Which strain along [110] under uniaxial stress gives ZrHfO4 (P-4m2) the wanted minimum optical phonon frequency

For ZrHfO4 (P-4m2), the strain along [110] under uniaxial stress giving a minimum optical phonon frequency of 103.8 cm⁻¹ within 0.8 cm⁻¹ is sought by calculation (PBEsol, VASP). Settings that can be run are limited to -1.6, -0.8, 0, +0.8 and +1.6 %.

First run at 0 %: 98.3 cm⁻¹.

With the value too low and only one run so far, the next run is at +0.8 %. It gives 88.9 cm⁻¹.

Straight-line estimate: -0.47 %. Next run at the nearest available setting, -0.8 %. Result 101.5 cm⁻¹.

Same direction, further: run at -1.6 %, giving 103.6 cm⁻¹.

That meets the target 103.8 cm⁻¹ within tolerance. Search stopped after four runs.